Selecting from crystals of space group P4/mmm by maximum zone-centre phonon frequency without LO shift

Which of 12 crystals of space group P4/mmm has a maximum zone-centre phonon frequency without LO shift of 397.9 cm⁻¹, within 20.0 cm⁻¹? We calculate the maximum zone-centre phonon frequency without LO shift one candidate at a time with PET-MAD-S 1.6 in UPET 0.3.1. From earlier calculations, the candidates have the following bulk moduli:

| candidate | bulk modulus (GPa) |
|---|---|
| Al5AgWMo | 143.4 |
| NbAl2Ir | 182.1 |
| YInF6 | 86.8 |
| Cs2CuBiBr6 | 26.1 |
| Cs4WSnCl12 | 11.3 |
| Y2GaInN4 | 162.7 |
| Ti3Al2W | 123.8 |
| NaLiBr2 | 24.4 |
| Cs2ScAgCl6 | 22.5 |
| Zr2TiIn | 86.9 |
| Cs2AgAsBr6 | 23.9 |
| Rb2CuBiF6 | 42.0 |

The choice is guided by earlier results for crystals of space group P4/mmm: those with a higher bulk modulus mostly have a higher maximum zone-centre phonon frequency without LO shift.

The calculation begins with YInF6 and yields 573.4 cm⁻¹. The result exceeds the target. Next is Cs2AgAsBr6, with a lower bulk modulus of 23.9 GPa, which yields 168.2 cm⁻¹. From a straight line through the last two points, the target lies at a bulk modulus near 59.6 GPa. We calculate Rb2CuBiF6 (42.0 GPa) and obtain 380.2 cm⁻¹. This is the crystal sought, found after three runs.